The search covers 12 crystals of three elements. Target: a Young's modulus of 226.19 GPa, tolerance 8.00 GPa. Each candidate is calculated separately with r2SCAN+D3(BJ)-ATM in the unnamed code. Volume per atom for each candidate, from earlier calculations:

```
candidate	structure	volume per atom (Å³)
Mg2SnO4	spinel	11.167
Zn2SnO4	spinel	11.444
NbPO4	Cmcm	10.936
ZrTiS4	P-3m1	21.141
In3AsP2	Imm2	26.338
AlInO3	R3c	10.103
In4SbN3	P-43m	19.419
Na3LiH4	Pm-3m	12.216
ZrHfO4	Cmmm	12.657
AsPO4	Cmcm	12.008
ZnCdSe2	R3m	25.372
AlIn2N3	Cm	13.570
```

For crystals of three elements, earlier results show that those with a larger volume per atom mostly have a lower Young's modulus. The next candidate is chosen on this basis. The first candidate is AlInO3, with a Young's modulus of 278.02 GPa. Since the value exceeds the target, AlIn2N3 is chosen next for its larger volume per atom of 13.570 Å³. Result: 192.71 GPa. Joining the last two results by a straight line gives a volume per atom of roughly 12.209 Å³ for the target. The closest candidate left is Na3LiH4, with 12.216 Å³. It gives 59.25 GPa. The rule of thumb fails for Na3LiH4, whose result moved away from the target. The volume per atom is not the sole influence. Further candidates follow. To raise the value, a crystal with a smaller volume per atom is taken: NbPO4, at 10.936 Å³. Its result is 224.25 GPa. This crystal satisfies the requirement, so no further candidates are checked. Total: four runs.